On the pressure required for a prescribed volume per atom of H12C22SN2O2 (P-1)

The target is a volume per atom of 9.202 Å³ for H12C22SN2O2 (P-1), within 0.080 Å³. The corresponding pressure is located by a sequence of rVV10 calculations in the unnamed plane-wave code. Runs can be performed at 0, 1, 2, 3 and 4 GPa and at no other settings.

At 0 GPa, the first calculation yields 9.917 Å³. The current value is too high. It is known that pressure lowers the volume per atom. The search therefore moves to 1 GPa, which yields 9.353 Å³.

The change was in the right direction but insufficient, so the next run is made further on, at 2 GPa. It yields 8.978 Å³. The available settings do not include one that reaches 9.202 Å³ within the tolerance. The results for the neighbouring settings 1 GPa and 2 GPa lie on either side of it, with 1 GPa the closer at 9.353 Å³. Linear interpolation between these results gives about 1.4 GPa.